Finding the biaxial strain in the (0001) plane that gives MoSe2 (P6_3/mmc) a target volume per atom

At what biaxial strain in the (0001) plane does the volume per atom of MoSe2 (P6_3/mmc) reach 18.78 Å³, to within 0.06 Å³? This is answered with a series of LDA calculations in Quantum ESPRESSO. Calculations can be carried out only at -2, -1, 0, +1 and +2 %, so any answer is restricted to these settings.

A first calculation at 0 % returns 19.34 Å³.

Because stretching a crystal usually gives it more volume and the current value is too high, the workflow selects -1 % as the next setting. It returns 19.05 Å³.

A straight line through the last two runs reaches the target at about -1.9 %. The nearest available setting is -2 %, which gives 18.77 Å³.

With this value inside the tolerance, the workflow finishes.